The task is to find, among 10 crystals of space group Pmn2_1, one with a maximum zone-centre phonon frequency without LO shift of 366 cm⁻¹ (within 10 cm⁻¹). Candidates are calculated one by one using MACE-MPA-0 in MACE.

For reference, the table below gives the mean nearest-neighbour distance of the candidates, taken from earlier calculations.

| candidate | mean nearest-neighbour distance (Å) |
|---|---|
| Sc2TiPbO6 | 2.0458 |
| GeSn2C | 2.3187 |
| ZrCoSi2 | 2.4280 |
| CoIrSiGe | 2.3706 |
| Sc2ZrPbO6 | 2.1407 |
| PtIrGe2 | 2.5032 |
| HfIr2MoSi2 | 2.4928 |
| Ti2NiIrSi2 | 2.4562 |
| CoPtB2 | 1.9422 |
| Sc2HfPbO6 | 2.1268 |

We can use a trend seen before in crystals of space group Pmn2_1: a larger mean nearest-neighbour distance mostly comes with a lower maximum zone-centre phonon frequency without LO shift. It points to the next candidate.

The first candidate is CoIrSiGe. Its maximum zone-centre phonon frequency without LO shift comes out at 432 cm⁻¹. That is too high, so next is a crystal with a larger mean nearest-neighbour distance. This is HfIr2MoSi2, at 2.4928 Å, and it gives 367 cm⁻¹. HfIr2MoSi2 meets the target with 367 cm⁻¹, after two runs.